Calculations with PBEsol in GPAW, done for one candidate at a time, are used to find which of 11 crystals that contain manganese has a formation energy of 0.346 eV/atom, within 0.060 eV/atom.

Already available for all candidates is the mean atomic mass, listed here.

| candidate | structure | mean atomic mass (u) |
|---|---|---|
| MnSnBiN | P3m1 | 99 |
| MnAl2ReGe2 | P-4m2 | 73 |
| MnFeBiSbO6 | R3 | 54 |
| Cs2MnF4 | I4/mmm | 57 |
| MnNiAuGe | F-43m | 96 |
| Mn2AsP | Pmn2_1 | 54 |
| MnZn3 | P4/mmm | 63 |
| Mn2NiHg3 | P4/mmm | 128 |
| MnAg2SnS4 | I-42m | 65 |
| MnNi2Si | Heusler | 50 |
| MnGaFeAs | P2_1 | 64 |

Earlier results for crystals that contain manganese show that those with a higher mean atomic mass mostly also have a higher formation energy. This guides the choice of candidates. A first calculation, for MnNi2Si, yields a formation energy of -0.372 eV/atom. With the value below the target, MnAl2ReGe2 is tried next for its higher mean atomic mass of 73 u. The result is -0.112 eV/atom. Since the result is too low, the next candidate has a higher mean atomic mass. MnNiAuGe, with 96 u, gives 0.067 eV/atom. For MnSnBiN, chosen for its higher mean atomic mass of 99 u after a result that was too low, the calculation gives 0.334 eV/atom. With this crystal found, the search is complete after four runs.